Locating the biaxial strain in the (0001) plane at which LiGaS2 (P-3m1) attains a given maximum zone-centre phonon frequency without LO shift

Calculations with PBEsol in VASP are used to locate the biaxial strain in the (0001) plane at which the maximum zone-centre phonon frequency without LO shift of LiGaS2 (P-3m1) reaches 366 cm⁻¹ to within 1 cm⁻¹. Runs are limited to -3, -1.5, 0, +1.5 and +3 %, and no intermediate settings are available.

We begin at 0 %, which gives 370 cm⁻¹. This is too high, and a single run does not show which way to go, so a second run is made at +1.5 %. It gives 366 cm⁻¹. This lies within the tolerance, and the search is complete after two runs in total.